# Search among crystals that contain arsenic for a specified minimum direct gap

Question: which of 11 crystals that contain arsenic has a minimum direct gap of 5.0 eV, within 0.2 eV? The minimum direct gap is calculated for one candidate at a time with PBE0 in VASP. Prior to the calculations, each structure was relaxed with PBE. The mean atomic mass of every candidate is already known and is listed below.

| candidate | structure | mean atomic mass (u) |
|---|---|---|
| InAs | zinc blende | 95 |
| Ga3AsP2 | I-4m2 | 58 |
| Al3In2Sb4As | Imm2 | 87 |
| Na3AsH6O7 | R3 | 15 |
| TaAsO4 | Pnna | 53 |
| Al4In2Sb4AsP | P3m1 | 78 |
| In3AsP2 | I-4m2 | 80 |
| In6SbAs2P3 | P3m1 | 88 |
| Ga5As4P | I-4 | 68 |
| TaPb2AsS6 | C2/m | 86 |
| BaLa3As3S | P-6m2 | 101 |

As earlier results for crystals that contain arsenic show, a higher mean atomic mass usually means a smaller minimum direct gap. Candidates are chosen with this in mind.

The first candidate is In3AsP2, and its minimum direct gap comes out as 1.4 eV. That is too low, so a crystal with a lower mean atomic mass is next: Na3AsH6O7, with a mean atomic mass of 15 u. It gives 6.6 eV. With the result too high, the search moves to TaAsO4, whose mean atomic mass is 53 u, a higher value. It yields 5.0 eV. Target of 5.0 eV met. This crystal is the one the search was after.